We look for the thickness of a film with (010) faces that brings the band gap of MgZn2O3 (Imm2) to 2.25 eV, with a tolerance of 0.01 eV. Each run uses r2SCAN in VASP. Only the settings 4.8, 9.7, 14.5 and 19.4 Å are available for runs.

At 19.4 Å, the first calculation yields 2.03 eV. Since the first run sits at an end of the available range and falls short of the target, the search continues on the one side that is left. The next run uses 9.7 Å and gives 2.24 eV. With this result the search is complete.